Problem: determine the pressure that gives Ba2SnO4 (I4/mmm) a lattice thermal conductivity at 300 K of 6.6 W/(m K) ± 0.1 W/(m K). Method: PET-MAD-S 1.6, as run in UPET. Calculations are available only at the following settings: 0, 1.5, 3 and 4.5 GPa.

The first run, at 0 GPa, gives 6.3 W/(m K).

Since the first run sat at the end of the available range and fell short of the target, the remaining candidates all lie on one side. 1.5 GPa is taken next and yields 7.0 W/(m K).

Neither 0 GPa nor 1.5 GPa gives a result within the tolerance, although these neighbouring settings bracket the target of 6.6 W/(m K). Of the two, 0 GPa is closer, with 6.3 W/(m K). Interpolating linearly between them gives about 0.6 GPa for the target.